At which biaxial strain in the (001) plane does Si5GeN8 (Pm) have an in-plane stress of 12.686 GPa, within 1.000 GPa? We answer this question with PBEsol calculations in VASP 6.6.1. For this question, the available settings are -3, -1.5, +1.5 and +3 %, and we cannot compute any values in between.

We begin with a run at +1.5 %, which gives 6.351 GPa. The current value is too low, and more stretching needs more tensile stress. The next setting is therefore +3 %. It returns 12.183 GPa. This meets the target of 12.686 GPa within the tolerance, and the search finishes after two runs.